# Finding the biaxial strain in the (001) plane that gives Ba2SrTi3O9 (Cm) a chosen density

The aim is to find the biaxial strain in the (001) plane at which Ba2SrTi3O9 (Cm) has a density of 5.78 g/cm³, within 0.01 g/cm³. The runs use r2SCAN in VASP. Runs can be made at -1, -0.5, 0, +0.5 and +1 % only.

A first calculation at -0.5 % yields 5.74 g/cm³.

The last result was too low. In general, stretching a crystal usually lowers its density. This led to -1 % as the next setting, with a result of 5.79 g/cm³. This is close enough to the target. The search took two runs in all.